This search looks for the thickness of a film with (11-20) faces that gives Mg4Se3S (P-6m2) an electron affinity of 2.899 eV, within 0.007 eV. All runs use HSE06@PBE in GPAW. All geometries were relaxed with r2SCAN beforehand. The available settings are 4.5, 6.7, 8.9 and 11.1 Å, and no others can be run.

Our first run is at 6.7 Å, with a result of 2.915 eV. The value is too high, but one run does not show the direction. We try 4.5 Å next and get 2.991 eV. The last step went the wrong way, so the next run is on the other side, at 11.1 Å. It gives 2.845 eV. The target lies between the results at 6.7 Å and 11.1 Å, so we try 8.9 Å, which lies between them. It gives 2.894 eV. This falls inside the tolerance, so the search is finished.